Target: a Fermi velocity of 1.2 ×10⁵ m/s, within 0.2 ×10⁵ m/s, among 11 crystals that contain bromine. Candidates are calculated sequentially with PBE in VASP 6.6.1. Values of mean nearest-neighbour distance from earlier calculations are available for all candidates:

| candidate | structure | mean nearest-neighbour distance (Å) |
|---|---|---|
| Zn2PBr | R-3m | 2.60 |
| MgCuPBr | Pmm2 | 2.39 |
| Hg2BiBr | R3m | 2.93 |
| CoNiPBr | P3m1 | 2.24 |
| Zn2SbBr | R-3m | 2.83 |
| ZrWPBr | Pmm2 | 2.61 |
| Fe2PBr | R3m | 2.22 |
| Hg2BiBr | R-3m | 3.11 |
| MgCuBiBr | P4/mmm | 2.72 |
| Ti2BrN | P-6m2 | 2.33 |
| Zn2BiBr | R-3m | 2.91 |

In earlier results for crystals that contain bromine, crystals whose mean nearest-neighbour distance is larger mostly have a Fermi velocity that is higher as well. This trend steers the search. The first candidate is Zn2BiBr, with a calculated Fermi velocity of 7.7 ×10⁵ m/s. The result lies above the target. We therefore move to a smaller mean nearest-neighbour distance and try Fe2PBr (2.22 Å), which gives 1.3 ×10⁵ m/s. The value is close enough to 1.2 ×10⁵ m/s, so this is the crystal required.